Using PBE in VASP, I searched for the biaxial strain in the (0001) plane at which MgZn6Se7 (R3m) has a mean nearest-neighbour distance of 2.4938 Å, to within 0.0004 Å. The available runs cover -0.8, 0, +0.8 and +1.6 % and nothing in between.

My first calculation is at +0.8 %. It gives 2.4913 Å. With the value too low, I used what is known from physics: stretching a crystal usually moves its atoms apart. That pointed me to +1.6 %, and the run gave 2.4936 Å. This result meets the target within the tolerance, and two runs were enough.